Which of 11 crystals that contain platinum has a maximum atomic spin moment of 2.72 μB, within 0.08 μB? The maximum atomic spin moment is calculated with WC in GPAW, one candidate at a time. Relaxation of the structures was done separately, with PBEsol, before the present calculations. The table lists the density of states near the Fermi level of each candidate, taken from earlier calculations.

```
candidate    structure  DOS within 0.2 eV of the Fermi level (states/eV per atom)
Fe2CoPt           Pmmm                                                      1.103
CoPtMo6           Pm-3                                                      1.167
Co3PtRu2Si3       Amm2                                                      0.988
Fe3Pt           P4/mmm                                                      0.968
FePd2Pt        Heusler                                                      0.824
Ni5Pd2Pt          Cmmm                                                      1.575
CoNiPt4Ru2        R-3m                                                      1.517
Co3NiPtRu5        P4mm                                                      1.287
Fe2CoPt         I4/mmm                                                      1.118
Fe5Co2NiPt2     P4/mmm                                                      0.808
Co4PdPt2Rh        P2/m                                                      1.108
```

Previous results for crystals that contain platinum relate the two properties. Those with a higher density of states near the Fermi level mostly have a smaller maximum atomic spin moment, and this directs the choice.

Starting with Co3NiPtRu5, the result is 0.80 μB. The value lies below the target. Next comes Fe5Co2NiPt2, which has a lower density of states near the Fermi level, namely 0.808 states/eV per atom, and gives 2.70 μB. This crystal fulfils the condition. The search ends after two runs.